# Locating a crystal with a chosen formation energy among crystals that contain tantalum

Among 12 crystals that contain tantalum, we seek one whose formation energy equals -0.678 eV/atom within 0.050 eV/atom. The formation energy is computed with LDA in VASP, for a single candidate per run.

We begin from values obtained in earlier calculations. The mean nearest-neighbour distance of each candidate is shown below.

| candidate | mean nearest-neighbour distance (Å) |
|---|---|
| TaNb2C3 (Immm) | 2.21 |
| Ta3Co3Si2Ge (P-6) | 2.41 |
| TiTaC2 (P4/mmm) | 2.17 |
| Ta3Al3N8 (P-6) | 1.86 |
| Ta2N (I4_1/amd) | 2.14 |
| Li2TaVN4 (C2/m) | 2.01 |
| Ta5Mo3 (P4/mmm) | 2.74 |
| Zr2TaWSi4 (Pm) | 2.54 |
| Ta3Mo5 (Im-3m) | 2.74 |
| TaMo4 (I4/m) | 2.71 |
| Ta3NbSi4 (Pmm2) | 2.64 |
| Ta2VSbO10 (Pm) | 1.89 |

Previous results for crystals that contain tantalum suggest a rule we can use here: a larger mean nearest-neighbour distance mostly comes with a higher formation energy. We pick candidates accordingly.

1. We begin with Ta3Co3Si2Ge. Result: -0.609 eV/atom.
2. Too high. The next candidate should have a smaller mean nearest-neighbour distance, so we take TaNb2C3, whose mean nearest-neighbour distance is 2.21 Å. Result: -0.647 eV/atom.

Hence this crystal is the one we set out to find, and the search ends.